### Strain along [110] under uniaxial stress as a means of setting the uniaxial stress of Si (diamond)

Calculations with PBEsol in GPAW are used to locate the strain along [110] under uniaxial stress at which the uniaxial stress of Si (diamond) reaches 1.55 GPa to within 0.30 GPa. Runs are limited to -2, -1, +1 and +2 %, and no intermediate settings are available.

We begin at +2 %, which gives 3.01 GPa.

Physically, more stretching needs more tensile stress. As the value so far is too high, the next run was made with +1 %, which yields 1.54 GPa.

With this, the target of 1.55 GPa is met within the tolerance, and the search stops here.

From an interpolation between the runs, exactly 1.55 GPa would lie near +1.01 %.